Using PET-OMat-S in UPET, we calculate the formation energy of 10 crystals that contain tantalum one at a time until one comes to -0.539 eV/atom, within 0.030 eV/atom. The mean nearest-neighbour distance of each candidate is known from earlier calculations and is listed below.

| candidate | structure | mean nearest-neighbour distance (Å) |
|---|---|---|
| TiTaNb2N4 | P4mm | 2.189 |
| Ta3W3N4 | P4mm | 2.189 |
| Ta2NbCN2 | P-6m2 | 2.246 |
| TaAl4Co | R-3m | 2.498 |
| Ta2NbCrP4 | Pmm2 | 2.459 |
| Ta4NbVC4 | C2/m | 2.160 |
| TaW3Si8 | Immm | 2.638 |
| HfTa2Nb2N5 | R3m | 2.212 |
| TiTaNbC3 | P-3m1 | 2.209 |
| Ta4P3C | Pm-3m | 2.468 |

The choice is guided by what earlier results show for crystals that contain tantalum, namely that a larger mean nearest-neighbour distance mostly comes with a higher formation energy. For the first candidate, Ta2NbCN2, the calculation gives -0.915 eV/atom. The result lies below the target. We therefore move to Ta2NbCrP4, with a larger mean nearest-neighbour distance of 2.459 Å, and obtain -0.763 eV/atom. That is too low, so next we take a crystal with a larger mean nearest-neighbour distance: TaAl4Co, whose mean nearest-neighbour distance is 2.498 Å. It gives 0.031 eV/atom. A linear estimate based on the last two results suggests a mean nearest-neighbour distance of about 2.470 Å. We therefore calculate Ta4P3C, whose mean nearest-neighbour distance of 2.468 Å is the nearest remaining, and find -0.243 eV/atom. It is worth recording where this search finishes. The bounds on the mean nearest-neighbour distance are 2.459 Å and 2.468 Å, fixed by the results so far and by the guiding rule, and no untried crystal falls between them. The best we managed was -0.763 eV/atom, for Ta2NbCrP4, after four runs in total.